We look for the biaxial strain in the (100) plane that brings the minimum direct gap of CsTlP2S6 (Imm2) to 1.632 eV, with a tolerance of 0.004 eV, using PBE calculations in CP2K. Each crystal structure was first relaxed with PBEsol, and the calculations were then performed on the relaxed structures. The runs are restricted to -2.4, -1.2, 0, +1.2 and +2.4 %, and no other settings can be used.

At 0 %, the first calculation gives 1.613 eV. The result is below the target. To find which way to go, we make a second run at -2.4 %, which gives 1.570 eV. A linear estimate from the last two runs puts the target at about +1.1 %. The nearest setting we can use is +1.2 %, giving 1.633 eV. That is within the tolerance, so the search finishes after three runs.